The aim is to find, among 11 crystals of three elements, one with a volume per atom of 13.85 Å³, within a tolerance of 0.20 Å³. The calculations use PBEsol+U in SIESTA and are done one candidate at a time.

Each candidate's mean atomic mass is known in advance and appears in the table below.

```
candidate           mean atomic mass (u)
TaVO5 (I4mm)                        44.6
BaCu2O2 (I4_1/amd)                  59.3
TaVO5 (P2/m)                        44.6
HfTiO4 (I-4m2)                      48.4
TaSbO5 (Amm2)                       54.7
TiGeO4 (Cmmm)                       30.7
SrZrO3 (I4/mcm)                     45.4
TiSiO4 (Cmmm)                       23.3
TaVO5 (Pmm2)                        44.6
Ta2MoO8 (Cmm2)                      53.3
MgMoO4 (Cmcm)                       30.7
```

Earlier results for crystals of three elements show that those with a higher mean atomic mass mostly have a larger volume per atom. This guides the choice of the next candidate.

For the first candidate, TiGeO4, the volume per atom comes out as 10.20 Å³. Since the value falls short of the target, HfTiO4 was taken next because of its higher mean atomic mass of 48.4 u. The result is 12.74 Å³. The last two results, joined by a straight line, suggest a mean atomic mass of about 56.1 u. Among those left, TaSbO5 (54.7 u) is closest. The result is 14.11 Å³. From a linear estimate based on the last two results, the target should lie at a mean atomic mass of roughly 53.5 u. We take Ta2MoO8, whose mean atomic mass of 53.3 u is nearest, and get 13.80 Å³. This crystal meets the target of 13.85 Å³, and the search stops after four runs.